A search among crystals of space group P-3m1 for a chosen mean nearest-neighbour distance

Goal: a mean nearest-neighbour distance of 2.633 Å, to within 0.040 Å. The candidates are 11 crystals of space group P-3m1. PBEsol calculations in VASP are run for one at a time.

The table lists the known mean atomic mass of each candidate:

| candidate | mean atomic mass (u) |
|---|---|
| CoGe | 65.8 |
| PdPtSn2 | 134.7 |
| Hf5MoC4 | 103.6 |
| Hg3Te2S | 148.2 |
| Ta2W | 181.9 |
| Cs2HfVBr6 | 97.5 |
| LaLuAl2O6 | 46.4 |
| CaMg2Ni3H9 | 18.3 |
| CuRu2 | 88.6 |
| PtRu5 | 116.7 |
| AlIn2F9 | 35.6 |

Among crystals of space group P-3m1, a higher mean atomic mass mostly goes with a larger mean nearest-neighbour distance. Earlier results show this. We use it to pick the next candidate.

For Ta2W, the first candidate, the calculation gives 2.763 Å. Too high. We move to a lower mean atomic mass and pick Hg3Te2S (148.2 u). The result is 2.883 Å. Hg3Te2S did not follow the trend. Its result lies further from the target. Clearly mean atomic mass is only part of the picture. The search goes on. Since the value exceeds the target, PtRu5 follows, with a lower mean atomic mass of 116.7 u. It yields 2.630 Å. It meets the tolerance. This crystal is the answer, found after three runs.